## Which of the crystals of three elements came closest to the wanted effective hole mass

Which of 12 crystals of three elements had an effective hole mass of 0.54 mₑ, within 0.03 mₑ? To find out, we calculated the effective hole mass of one candidate at a time, using PBEsol in SIESTA.

Before starting, we collected the band gap of every candidate from earlier calculations, as shown in the following table.

| candidate | band gap (eV) |
|---|---|
| SrAg2S2 (P-3m1) | 0.9 |
| ZnCd3Se4 (Cm) | 0.8 |
| Tl3AsO3 (R3m) | 1.2 |
| Hf3SnO8 (P4/mmm) | 1.5 |
| Mg6As3P (R-3m) | 0.5 |
| NbCu3Se4 (P-43m) | 1.4 |
| MgZn3O4 (Cmc2_1) | 1.4 |
| Li4S3O (P3m1) | 0.4 |
| ZrSO (P4/nmm) | 0.6 |
| ScAgSe2 (P2_12_12_1) | 0.6 |
| Mg3CdO4 (Pm) | 1.7 |
| ScBN2 (R3m) | 2.5 |

From earlier results we knew that, for crystals of three elements, the effective hole mass mostly rose with the band gap. So when we needed a larger effective hole mass, we looked at candidates with a larger band gap.

As the first candidate we took Tl3AsO3. The result was 1.16 mₑ.

We were above the target. Following the rule of thumb, we tried ScAgSe2, whose band gap of 0.6 eV is smaller. The result was 0.53 mₑ.

This crystal met the target of 0.54 mₑ within the tolerance, so we stopped.